Using HSE06 in VASP 6.6.1, we will calculate the band gap of 13 crystals that contain germanium one by one until we find one at 6.1 eV, allowing a deviation of 0.2 eV. These calculations start from structures that had already been relaxed with r2SCAN. The following table shows the mean atomic mass of each candidate, known in advance.

| candidate | structure | mean atomic mass (u) |
|---|---|---|
| In2CdGeP4 | I-42m | 67 |
| CaCu2GeTe4 | I-4 | 94 |
| TiGeO4 | Pmmm | 31 |
| ZnGeAs2 | I-42d | 72 |
| Si2GeO6 | Cm | 25 |
| Si10GePb | Cm | 47 |
| MgGeSnS3 | P3m1 | 52 |
| HfIn4Si2GeO14 | Cm | 45 |
| ZrHf2GeO8 | C2/m | 54 |
| Sc2GeO5 | C2/c | 30 |
| Si3Ge2SnN8 | Cc | 33 |
| Pd2SiGe | P2_1 | 78 |
| Si7Ge9 | P3m1 | 53 |

Among crystals that contain germanium, those with a higher mean atomic mass have mostly shown a smaller band gap in earlier results. That rule guides the choice here. To start, we calculate ZrHf2GeO8 and obtain 4.1 eV. Because the result is too low, we choose TiGeO4, whose mean atomic mass of 31 u is lower. Its result is 3.1 eV. Contrary to expectation, TiGeO4 moved the result away from the target. The mean atomic mass alone does not decide the outcome, and the search goes on. Because the result is too low, we choose Si2GeO6, whose mean atomic mass of 25 u is lower. Its result is 6.3 eV. With 6.3 eV, Si2GeO6 meets the target of 6.1 eV. The search took three runs.